## Target in-plane stress of Ge2TeSe (Cm): scan over biaxial strain in the (010) plane

This search looked for the biaxial strain in the (010) plane at which Ge2TeSe (Cm) had an in-plane stress of 1.3 GPa, within 0.1 GPa. All runs used r2SCAN in GPAW 26.7.0. The available settings were -2, -1, +1 and +2 %, and no runs were made at other values.

The first run, at -1 %, gave -0.8 GPa. Because more stretching needs more tensile stress, a value that was too low pointed towards +2 %. The run at +2 % gave 1.3 GPa. This was close enough to the target, and we stopped the search at that point.